Which of 13 crystals of four elements has a mean nearest-neighbour distance of 2.188 Å, within 0.030 Å? The mean nearest-neighbour distance is calculated with SevenNet-l3i5+D3(BJ) in SevenNet 0.13.0, one candidate at a time.

The mean atomic mass of the candidates, known in advance, is listed below.

| candidate | mean atomic mass (u) |
|---|---|
| Al4Te2SeS (P3m1) | 59.27 |
| MgCd2HgTe4 (Cm) | 120.01 |
| ZrTiPb2O6 (P4/mmm) | 64.95 |
| Zn2AlIn3O8 (R-3m) | 45.01 |
| Li2TaNbO6 (P4mm) | 38.37 |
| Ba2TaAlO6 (P4/mmm) | 57.86 |
| ScGa2InO6 (R3) | 39.52 |
| Zn3HgPbS5 (R3m) | 76.42 |
| Sc2ZrPbO6 (R32) | 48.43 |
| Ba2TaGaO6 (Fm-3m) | 62.13 |
| BiSb5Te7Se2 (Cm) | 124.59 |
| Si2GeSn3N8 (Pm) | 42.64 |
| Ca8BiAs3O2 (Amm2) | 56.17 |

The search is guided by a trend seen in earlier results for crystals of four elements: where the mean atomic mass is higher, the mean nearest-neighbour distance is mostly larger as well.

First comes Zn2AlIn3O8. Its mean nearest-neighbour distance is 2.019 Å. This is too low, so the next candidate has a higher mean atomic mass: Ba2TaAlO6, at 57.86 u. It gives 2.143 Å. A straight line through the two latest results gives about 62.52 u for the mean atomic mass. The nearest candidate left, Ba2TaGaO6 at 62.13 u, gives 2.184 Å. This is the crystal that was looked for, and the search stops here.